Minimum direct gap of ScInSi2O7 (C2) versus biaxial strain in the (010) plane: search for a target value

Runs with PBE in CP2K determine at which biaxial strain in the (010) plane the minimum direct gap of ScInSi2O7 (C2) comes to 3.613 eV, within 0.004 eV. The crystal structures were relaxed beforehand with PBEsol. Runs can be made at -2, -1, 0, +1 and +2 % and at no other settings.

We start at 0 % and obtain 3.639 eV. Too high, and the direction is not yet known. A probe at −2 % gives 3.654 eV. Going the other way, a run at +1 % yields 3.612 eV. With the target of 3.613 eV met within tolerance, no further run is needed. The search took three runs. Exactly 3.613 eV corresponds, by interpolation, to about +0.96 %.